Which biaxial strain in the (10-10) plane gives MgZn8CdSe10 (P3m1) the wanted band gap

To find the biaxial strain in the (10-10) plane at which the band gap of MgZn8CdSe10 (P3m1) is 0.581 eV, within 0.020 eV, I ran a series of calculations with LDA in CP2K 2026.2. For the structures, I took the ones previously relaxed with r2SCAN. The settings open to us are -1.5, 0, +1.5 and +3 %, and no other values can be run.

At 0 %, the first calculation came out at 0.726 eV. It was too high, and without a second point I had no idea which way to go, so I ran −1.5 % as well, giving 0.744 eV. Moving to the other side, to +1.5 %, was the next step, since the last one had gone the wrong way. The result there was 0.569 eV. Since this lies within the tolerance, the search was complete after three runs. An interpolation between the runs puts exactly 0.581 eV at around +1.39 %.